# Setting the share of Si replaced by Ga to obtain a given lattice parameter c for Si6GeC5 (Cm)

We ask at which share of Si replaced by Ga the lattice parameter c of Si6GeC5 (Cm) reaches 9.7346 Å within 0.0080 Å, and answer this with GFN1-xTB calculations in tblite. We compute this quantity only at 0, 5.56, 8.33 and 16.67 %.

The first run, at 8.33 %, gives 9.7575 Å. Being too high, this result needs a second run to indicate the direction. At 5.56 %, we obtain 9.7373 Å. This result lies within the tolerance, and the search ends.